## Tuning the surface energy of PbS (rock salt) by thickness of a film with (110) faces

At which thickness of a film with (110) faces does the surface energy of PbS (rock salt) reach 0.57 J/m², within 0.01 J/m²? LDA calculations in the unnamed plane-wave code answer this. The answer is limited to the computed settings, which are 6.3, 10.4, 14.6 and 18.8 Å.

A first calculation at 6.3 Å yields 0.74 J/m². Because the first run, at the end of the range, gave too high a value, all remaining candidates lie on one side. The next is 14.6 Å, with a result of 0.59 J/m². The change was in the right direction but too small. A run further on, at 18.8 Å, gives 0.57 J/m². This value is close enough to 0.57 J/m², so no further runs are needed. Total: three runs.

The table below gives every run in the order it was made.

| thickness (Å) | surface energy (J/m²) |
|---|---|
| 6.3 | 0.74 |
| 14.6 | 0.59 |
| 18.8 | 0.57 |